We sought the biaxial strain in the (100) plane at which the maximum zone-centre phonon frequency without LO shift of ZrHfO4 (P-4m2) reaches 691 cm⁻¹, within 2 cm⁻¹, using PBEsol calculations in the unnamed plane-wave code. Runs are available at -3, -1.5, 0, +1.5 and +3 % and at no other settings.

At 0 %, the calculated value is 649 cm⁻¹. The value falls short of the target. To establish the direction of change, we ran a second calculation at -1.5 %, which yields 667 cm⁻¹. From the last two runs, a linear estimate puts the target at approximately -3.5 %. At -3 %, the closest available setting, the value is 692 cm⁻¹. As this falls within the tolerance, the search stops, having taken three runs in total.